Search over pressure for the volume per atom of Ti3Bi4O12 (C2/m)

This search looks for the pressure that gives Ti3Bi4O12 (C2/m) a volume per atom of 12.8 Å³, with a tolerance of 0.1 Å³. All runs use PBE in VASP. The available settings are limited to 0, 4, 8 and 12 GPa.

The first run, at 0 GPa, gives 13.4 Å³.

It is known that pressure lowers the volume per atom. The value so far being too high, 4 GPa was chosen next and gave 12.8 Å³.

The target of 12.8 Å³ is met within the tolerance, and the search is complete.